Which pressure puts the volume per atom of MgGeSn2O4 (Cm) at 15.26 Å³, allowing 0.04 Å³ either way? Runs with rev-vdW-DF2 in VASP provide the answer. The calculations could be run only at 0, 0.5, 1 and 2 GPa.

A first run at 1 GPa returns 14.88 Å³.

The result is too low. Basic physics says that pressure lowers the volume per atom. This makes 0 GPa the sensible next setting. It returns 15.27 Å³. The search ends at 0 GPa, with a value of 15.27 Å³. It met the target after two runs.